## The minimum direct gap of ZrGeO4 (I-4m2) as a function of biaxial strain in the (110) plane, and where it meets the target

The aim here is a minimum direct gap of 3.214 eV for ZrGeO4 (I-4m2), accurate to 0.050 eV, and the setting to vary is the biaxial strain in the (110) plane. All runs use LDA in GPAW. It is worth stating the constraint explicitly: the only settings available for runs are 0, +1.5, +3 and +4.5 %.

At 0 %, the starting point, the result is 3.518 eV. With the first run at one end of the range and its value too high, there is only one direction left to search. +3 % comes next and yields 3.083 eV. A linear estimate from the last two runs puts the target at roughly +2.1 %. The nearest setting is +1.5 %, which gives 3.317 eV. No available setting meets the tolerance. The target of 3.214 eV lies between the results for the neighbouring settings +1.5 % and +3 %, yet both miss it by too much. The nearest is +1.5 %, with 3.317 eV, and linear interpolation places the target at roughly +2.2 %.